Here it is shown how one of 13 crystals of three elements can be found with a minimum direct gap within 0.200 eV of 2.956 eV. Each calculation is made with mTASK in VASP 6.6.1 and covers a single candidate. The crystal structures used here had been relaxed beforehand with a different method, r2SCAN.

For all candidates, the mean atomic mass is known in advance. It is given in the table below.

| candidate | mean atomic mass (u) |
|---|---|
| CaMoO4 (I4_1/a) | 33.3 |
| MgZn2O3 (Cmc2_1) | 33.8 |
| CdGeAs2 (I-42d) | 83.7 |
| HfRhBi (half-Heusler) | 163.5 |
| ZnMoN2 (P6_3/mmc) | 47.3 |
| HfSnO4 (P2_1/c) | 60.2 |
| Cd3HgTe4 (P3m1) | 131.0 |
| CaMoN2 (P6_3/mmc) | 41.0 |
| Lu2Si2O7 (C2/m) | 47.1 |
| Hf3TiO8 (P-43m) | 59.3 |
| IrSbSe (P2_13) | 131.0 |
| CuInS2 (P-4m2) | 60.6 |
| Ba3In2O6 (I4/mmm) | 67.1 |

Among crystals of three elements, a higher mean atomic mass has mostly been found together with a smaller minimum direct gap in earlier results. The search is guided by this rule. The first candidate is ZnMoN2, for which a minimum direct gap of 1.941 eV is obtained. The result lies below the target. For this reason CaMoO4 is taken next, as its mean atomic mass is lower (33.3 u). A value of 4.519 eV is obtained. By a linear estimate through the last two points, a mean atomic mass of about 41.8 u would be needed. Of the candidates not yet calculated, CaMoN2 comes nearest, at 41.0 u, and its result is 1.403 eV. The value is too low. The next candidate is therefore MgZn2O3, whose mean atomic mass of 33.8 u is lower, and 2.993 eV is found for it. The crystal that was sought has thus been found.